Goal: find which of 12 crystals of two elements comes to a density of 14.46 g/cm³, within 0.50 g/cm³. I ran LAK in VASP 6.6.1, one candidate after another.

I had the mean atomic mass for every candidate beforehand. Here it is:

```
candidate	mean atomic mass (u)
Ni2Si (P6_3/mmc)	48.49
TiAu (P4/nmm)	122.42
CuPt (R-3m)	129.31
ScN (P6_3/mmc)	29.48
LaAl2 (cubic Laves)	64.29
SiGe (P-6m2)	50.36
TiO2 (Fd-3m)	26.62
Si3C (P3m1)	24.07
InP (zinc blende)	72.90
CuW (P4/nmm)	123.69
Si3N4 (P6_3/m)	20.04
MoC (WC type)	53.98
```

Earlier results for crystals of two elements show that those with a higher mean atomic mass mostly have a higher density. I used this to guide the choice. I started with Si3N4, which gives 3.19 g/cm³. Too low. I moved to TiAu, whose mean atomic mass is higher at 122.42 u, and got 11.54 g/cm³. Since the result is below the target, I picked CuPt, with a higher mean atomic mass of 129.31 u. Its result is 15.02 g/cm³. From a linear estimate over the last two runs, the mean atomic mass should be about 128.20 u. The closest remaining candidate is CuW at 123.69 u, which gives 14.22 g/cm³. This is the crystal I was looking for, so the search ends here.